We sought, among 12 crystals of two elements, a crystal with a maximum lasting d-shell moment of 2.145 μB to within 0.080 μB. Candidates were calculated one after another with PBEsol+DMFT using w2dynamics 1.1.5 on the bands of Quantum ESPRESSO 7.5. The structures entering these calculations had been optimized with r2SCAN. The calculations assume a paramagnet at 600 K.

The following table gives the maximum instantaneous d-shell moment of the candidates, taken from earlier calculations.

```
candidate  structure  max. instantaneous moment of a d shell (μB)
Au3Pd         I4/mmm                                          0.6
VCu        CsCl type                                          2.3
NbW             Cmmm                                          1.7
TiZn       CsCl type                                          1.7
TiW            Fd-3m                                          1.6
V3W            Fm-3m                                          1.9
Ti2Cu3        I4/mmm                                          1.7
AlNi           P2_13                                          0.9
Al3Ru2        I4/mmm                                          1.4
Al5Fe3        P4/mmm                                          1.6
FeNi          P4/mmm                                          2.6
FePb          P6/mmm                                          2.5
```

The choice of candidates was guided by earlier results for crystals of two elements, in which a larger maximum instantaneous d-shell moment mostly goes with a larger maximum lasting d-shell moment.

1. We began with V3W, for which the maximum lasting d-shell moment is 0.399 μB.
2. The value lies below the target. The next candidate, FeNi, has a larger maximum instantaneous d-shell moment of 2.6 μB and gives 2.243 μB.
3. Linear estimation from the two most recent results points to a maximum instantaneous d-shell moment of about 2.6 μB. Among the remaining crystals, FePb, with 2.5 μB, is closest and gave 2.111 μB.

This crystal thus satisfies the target of 2.145 μB within the tolerance and is the one sought.